### A search of crystals that contain ruthenium for a specified formation energy

The task was to identify which of 11 crystals that contain ruthenium has a formation energy of −0.199 eV/atom within 0.040 eV/atom. The formation energy was computed successively for individual candidates with PET-MAD-S 1.6 in UPET 0.3.1. For all candidates, the mean atomic mass is known in advance, as listed below.

| candidate | structure | mean atomic mass (u) |
|---|---|---|
| GaRu2P | P2_1 | 76 |
| TiRu2Si | Heusler | 70 |
| NbCuPtRu | P4mm | 113 |
| RuOs | C2/m | 146 |
| Ti2NbRu4W | Pmmm | 97 |
| Al2Ru | I4/mmm | 52 |
| Ti4NbRuC3N3 | Pm | 39 |
| RhRu2 | C2/c | 102 |
| Al2CuRu | Cmmm | 55 |
| TiIr4RuW2 | Pmm2 | 161 |
| ZrRu | CsCl type | 96 |

The choice of candidates was guided by earlier results for crystals that contain ruthenium, in which a higher mean atomic mass mostly goes with a higher formation energy.

The first candidate, TiRu2Si, gives a formation energy of −0.975 eV/atom. Since the result is too low, RuOs, whose mean atomic mass is higher at 146 u, was calculated next, giving 0.002 eV/atom. The value lies above the target. The next candidate, NbCuPtRu, has a lower mean atomic mass of 113 u and gives −0.353 eV/atom. With the target set at −0.199 eV/atom, the search did not yield a matching crystal. The rule applied throughout, together with the results obtained, constrains the mean atomic mass of the wanted crystal to lie between 113 u and 146 u. None of the candidates not yet examined falls in this window, and the best approximation remains NbCuPtRu, with −0.353 eV/atom.